# A search among films that contain silicon for a chosen density of states near the Fermi level

This search looks among 11 films that contain silicon for a density of states near the Fermi level of 0.20 states/eV per atom within 0.02 states/eV per atom. Candidates are taken one by one, and each is calculated with PBEsol in VASP 6.6.1. The table below gives the mean nearest-neighbour distance for each candidate, taken from earlier calculations.

```
candidate,crystal structure,film,mean nearest-neighbour distance (Å)
SiC(100),Ama2,7.2 Å,1.72
TiWSi4(010),Amm2,10.0 Å,2.52
HfNi2Si(001),Pmma,6.0 Å,2.39
NiPdSiGe(100),Pmn2_1,8.3 Å,2.33
Ta3Si5Ge(001),C2,19.8 Å,2.57
W3Si4Ge2(001),C2/m,13.5 Å,2.56
Si5Ge3C2(100),I-4m2,7.2 Å,2.13
CoRuSi2(110),P4/mmm,4.1 Å,2.37
Ti2SiGe(010),Cmmm,4.3 Å,2.61
TaSiC2(11-20),P6_3mc,8.0 Å,1.90
WMoSi4(100),Cmmm,9.0 Å,2.53
```

Earlier results for films that contain silicon show that those with a larger mean nearest-neighbour distance mostly have a higher density of states near the Fermi level, and we use this to guide the choice. The first candidate is TaSiC2(11-20), and its density of states near the Fermi level comes out as 0.32 states/eV per atom. This is too high, so we move to a crystal with a smaller mean nearest-neighbour distance: SiC(100), with 1.72 Å. It gives 0.20 states/eV per atom. This crystal therefore meets the target of 0.20 states/eV per atom, and the search is complete.